**Crystals of space group Cm with a given minimum direct gap**

Which of 10 crystals of space group Cm has a minimum direct gap of 3.82 eV, within 0.10 eV? The minimum direct gap is calculated for one candidate at a time with HSE06@PBE in GPAW 26.7.0. The crystal structures were relaxed beforehand with PBEsol. The candidates, with their known mean atomic mass:

```
candidate	mean atomic mass (u)
AlGa4InP6	51
Si13Ge	31
CsRb3Se6	86
Al5InAs6	58
AlGa2As3	65
Ge3PbTe4	117
MgZn3Hg2Se6	91
Zn5PbSe4S2	76
Mg4Zn3O7	29
Al2GaSb2P	66
```

The choice is guided by earlier results for crystals of space group Cm, in which the minimum direct gap is mostly smaller where the mean atomic mass is higher.

Calculation begins with AlGa2As3, whose minimum direct gap is 1.52 eV. Too low, so the search turns to a lower mean atomic mass, choosing Mg4Zn3O7 (29 u), which gives 4.48 eV. A straight line through the last two results puts the target at a mean atomic mass of about 37 u. Of those left, Si13Ge comes nearest (31 u) and gives 1.56 eV. The results so far and the search rule place the sought crystal at a mean atomic mass between 29 u and 31 u, but none of the remaining candidates falls in this range. The closest result, 4.48 eV, was obtained for Mg4Zn3O7.